**Crystals of two elements screened for a target density**

This search covers 15 crystals of two elements. The goal is a density of 2.48 g/cm³, within 0.20 g/cm³. Candidates are calculated one at a time with revPBE+D3(BJ) in the unnamed code.

The table below lists the candidates with their known mean atomic mass.

```
candidate           mean atomic mass (u)
AlN (wurtzite)                        20
CoO (rock salt)                       37
SnSe (Pnma)                           99
ScAs (rock salt)                      60
GaAs (zinc blende)                    72
TiNi (CsCl type)                      53
RbCl (rock salt)                      60
LiO (CsCl type)                       11
TiN (rock salt)                       31
MgO (rock salt)                       20
CO2 (I-42d)                           15
AlN (zinc blende)                     20
TiAl3 (I4/mmm)                        32
SnSe2 (CdI2 type)                     92
HgTe (zinc blende)                   164
```

Earlier results for crystals of two elements show a trend. Those with a higher mean atomic mass mostly have a higher density. We use this to choose the next candidate.

1. The first candidate is GaAs. Its density comes out as 5.33 g/cm³.
2. Too high. We move to a lower mean atomic mass and choose CO2 (15 u). The result is 3.14 g/cm³.
3. The last result is too high. We therefore try LiO, whose mean atomic mass of 11 u is lower. This gives 2.62 g/cm³.

The tolerance is met. We have found the crystal we were looking for.